Which of 13 crystals that contain tin has a band gap of 0.75 eV, within 0.08 eV? To find out, the band gap was calculated for one candidate after another with LDA in the unnamed plane-wave code. The mean atomic mass was already available for all the candidates and is listed below.

```
candidate                  mean atomic mass (u)
SnO2 (P6_422)                              50.2
BaSnO3 (cubic perovskite)                  60.8
SnS2 (Fd-3m)                               60.9
SnSe (P4mm)                                98.8
PbSnS2 (Pmc2_1)                            97.5
GeSn2 (fluorite)                          103.3
Mg2Sn (antifluorite)                       55.8
SnSe2 (CdI2 type)                          92.2
SnO2 (I-42d)                               50.2
Cu3Sn (Fm-3m)                              77.3
Ti3Sn (P6_3/mmc)                           65.6
Ge2Sn (antifluorite)                       88.0
SnO2 (I4_1/amd)                            50.2
```

In earlier results for crystals that contain tin, the mean atomic mass and the band gap mostly move in opposite directions, with a higher mean atomic mass going with a smaller band gap, and this guided the choice.

1. For the first candidate, Ge2Sn, the band gap is 0.00 eV.
2. The value is below the target, so the next candidate has a lower mean atomic mass. This is Ti3Sn (65.6 u), which gives 0.00 eV.
3. As this is too low, a crystal with a lower mean atomic mass was needed, and SnO2 (P6_422), at 50.2 u, gives 2.03 eV.
4. Based on a straight line through the last two results, the mean atomic mass needed is about 59.9 u. The closest remaining candidate is BaSnO3 (60.8 u), giving 0.83 eV.

As this falls within the tolerance, this crystal is the one sought, and no further crystals were examined.